Strain normal to the plane of TiSnPb2O6 (P4mm) as a function of biaxial strain in the (001) plane

At which biaxial strain in the (001) plane does the strain normal to the plane of TiSnPb2O6 (P4mm) equal -2.312 %, within 0.300 %? The question is answered by r2SCAN calculations in the unnamed plane-wave code. Calculations can be carried out only at the following settings: -2, -1, +1 and +2 %.

The initial run is made at -2 % and gives 4.243 %.

At this stage the result was too high. It is known that a crystal that is stretched in a plane usually gets thinner across it. Accordingly, the search moved to -1 %, where the calculated value was 1.633 %.

A linear estimate from the last two runs places the target near +0.5 %. The closest available setting is +1 %, which gives -1.154 %.

The straight line through the two most recent points crosses the target at about +1.8 %. A run at +2 %, the nearest available setting, gives -2.127 %.

This result lies within the tolerance, and the search ended.